Finding the strain along [11-20] under uniaxial stress that gives MgB2 (P6/mmm) the wanted product of resistivity and mean free path

We want the strain along [11-20] under uniaxial stress that brings the product of resistivity and mean free path of MgB2 (P6/mmm) to 8.909 ×10⁻¹⁶ Ω m², allowing 0.005 ×10⁻¹⁶ Ω m² either way. Calculations with PBEsol in the unnamed plane-wave code settle this. We can only run the calculation at -1.5, -1, -0.5 and 0 %.

The first run, at 0 %, gives 8.969 ×10⁻¹⁶ Ω m². A first run at the outermost setting gave a value that was too high. The only way to go from there is toward the other end, so we tried -1 % next and got 8.892 ×10⁻¹⁶ Ω m².

With the target between the values at -1 % and 0 %, a run at -0.5 %, which sits between them, is the obvious next step. It gives 8.909 ×10⁻¹⁶ Ω m². This is close enough to the target of 8.909 ×10⁻¹⁶ Ω m², and the search ends after three runs.